Picking one of the crystals that contain tungsten by its density of states near the Fermi level

Our task is to find a crystal. It should have a density of states near the Fermi level of 0.24 states/eV per atom, within 0.01 states/eV per atom. The candidates are 11 crystals that contain tungsten, and we calculate them one by one with LDA in SIESTA 5.4.2.

Here are the candidates with their mean atomic mass. These values are known in advance.

| candidate | mean atomic mass (u) |
|---|---|
| Hf2TiWC4 (C2/m) | 79.59 |
| Hf2TaWC4 (C2/m) | 96.23 |
| WSnTe3Se (P3m1) | 127.39 |
| CuW (R-3m) | 123.69 |
| TaWTeSe3 (P3m1) | 121.55 |
| TaWMoSi6 (Cm) | 69.92 |
| VW2CN2 (Amm2) | 76.44 |
| Nb2WCN2 (Immm) | 68.28 |
| In2W2GeP (Amm2) | 116.82 |
| PtW (P4/mmm) | 189.46 |
| WS2 (CdI2 type) | 82.65 |

Here is a useful pattern from earlier results. Among crystals that contain tungsten, the density of states near the Fermi level is mostly higher when the mean atomic mass is higher. This guides the search.

We start with Hf2TiWC4. The calculation gives 0.30 states/eV per atom.

This result is too high. So we pick a crystal with a lower mean atomic mass. We choose TaWMoSi6, whose mean atomic mass is 69.92 u. It gives 0.24 states/eV per atom.

So this crystal matches the target of 0.24 states/eV per atom. We can stop the search now.